For MgZnO2 (P4/mmm), the thickness of a film with (110) faces is varied until the minimum direct gap comes within 0.006 eV of 4.278 eV. All runs use HSE06@PBE in GPAW. Structures were relaxed beforehand with PBEsol. No setting other than 4.2, 6.4, 8.5 and 10.6 Å is open for a run.

First run: 4.306 eV at 10.6 Å. The first run sat at the edge of the available settings. It came out too high. Settings on only one side are left to try. The run with 8.5 Å gives 4.274 eV. That is within the allowed distance from 4.278 eV. The search is complete.